Finding a crystal with a target mean nearest-neighbour distance among crystals that contain oxygen

The aim is to find, among 15 crystals that contain oxygen, a crystal whose mean nearest-neighbour distance is 2.154 Å to within 0.010 Å. The mean nearest-neighbour distance was computed with SevenNet-l3i5 in SevenNet 0.13.0, one candidate at a time.

We list below the mean atomic mass of all candidates, which is known beforehand.

```
candidate	mean atomic mass (u)
CuRhO2 (R-3m)	50
Na2TaNbO6 (Fm-3m)	42
ZnCu2SnO4 (P-3m1)	47
SiGe2PbO8 (P3)	42
ZrHf2TiO8 (P2/m)	52
KNaHf4Bi2O12 (Pmm2)	69
ZnCdSn2O6 (Cm)	51
MgGa2O4 (Imma)	33
Fe2RuBiO6 (R3)	52
ZrSnPb2O6 (Cm)	72
ZrRuPb2O6 (Fm-3m)	70
GaInO3 (Cm)	47
CaScPbBiO6 (F-43m)	60
TiMnPb2O6 (P4/mmm)	61
Ba2VInO6 (Fm-3m)	54
```

In earlier results for crystals that contain oxygen, the mean atomic mass and the mean nearest-neighbour distance mostly rise together, so that a higher mean atomic mass goes with a larger mean nearest-neighbour distance. We use this to pick candidates.

We started with ZnCdSn2O6, which gives 2.054 Å. This is below the target, so we turned to CaScPbBiO6, whose mean atomic mass of 60 u is higher. Its result is 2.245 Å. The linear estimate based on the last two results is a mean atomic mass of about 56 u. We therefore calculated Ba2VInO6, whose mean atomic mass of 54 u is the closest among those left, and obtained 2.151 Å. This crystal is the one we were looking for, and the search ends here.